Tuning the lattice parameter a of NiSi (P2_13) by share of Si replaced by Sn

This memo reports a search for the share of Si replaced by Sn at which NiSi (P2_13) has a lattice parameter a of 4.50 Å, to within 0.01 Å. All runs use r2SCAN in VASP 6.6.1. Runs are available only at 0, 6.25, 12.5 and 25 %.

Starting at 12.5 % yields 4.55 Å.
That is too high, and one run does not show which way to go. A second run at 6.25 % gives 4.51 Å.
The result meets the target (4.50 Å) within tolerance. Search complete.